The question is simple: for which pressure does the density of states near the Fermi level of Pt (fcc) come to 1.788 states/eV per atom, within a margin of 0.005 states/eV per atom? Calculations with revPBE in Elk supply the answer. The structures used here come from an earlier relaxation with r2SCAN, a different method from the one used for the values. Only certain settings are open to the calculations here, namely 0, 3, 6 and 12 GPa.

The opening run is made at 0 GPa and returns 1.817 states/eV per atom.

The search began at an extreme setting, and the result came out too high. That leaves settings on one side only. Trying 6 GPa next gives 1.762 states/eV per atom.

A linear estimate from the last two runs points to roughly 3.2 GPa, so the next run is at 3 GPa, the nearest available, giving 1.789 states/eV per atom.

That lies within the tolerance, and no further runs are needed.